Search among films that contain titanium for a target electron affinity

I looked for a crystal among 12 films that contain titanium with an electron affinity of 5.05 eV, within 0.10 eV, calculating the electron affinity for one candidate at a time with LDA in CP2K 2026.2. The structures used here are those obtained from an earlier relaxation with PBE. For reference, the candidates and their band gap, known from earlier calculations, are:

```
candidate       crystal structure    film  band gap (eV)
TiO2(001)                I4_1/amd   7.3 Å          1.421
TiZnO3(0001)                  R-3  18.8 Å          3.019
TiGeO4(100)                  Cmmm   6.5 Å          2.271
MgTi2O5(001)                 Cmcm  10.1 Å          2.043
KLaTi2O6(100)               I-42m  11.1 Å          2.283
Ti3Se4(0001)               P6_3/m   5.3 Å          0.170
MgTiO3(001)                  C2/m  11.8 Å          2.280
ZrTiPb2O6(010)               Amm2  12.0 Å          2.329
La2MgTiO6(010)             P2_1/c   8.5 Å          2.952
TiSiO4(010)                  Cmmm   6.4 Å          1.284
TiSnS4(110)                  Imma   7.6 Å          0.507
ZrTiO4(001)                  P2/c  10.3 Å          2.192
```

Among films that contain titanium, a larger band gap has mostly gone with a smaller electron affinity in earlier results, and I chose candidates accordingly.

The electron affinity of ZrTiO4(001), the first candidate, is 4.30 eV.

Because this is too low, I picked TiSiO4(010) next, with a smaller band gap (1.284 eV). The calculation yields 6.94 eV.

Drawing a straight line through the two most recent results gives a band gap of roughly 1.934 eV. I therefore calculated MgTi2O5(001) (2.043 eV), the nearest candidate left, and obtained 4.40 eV.

To raise the result, I turned to TiO2(001), which has a smaller band gap of 1.421 eV. Its result is 5.10 eV.

That is within the tolerance of the target, and I stopped the search at this crystal.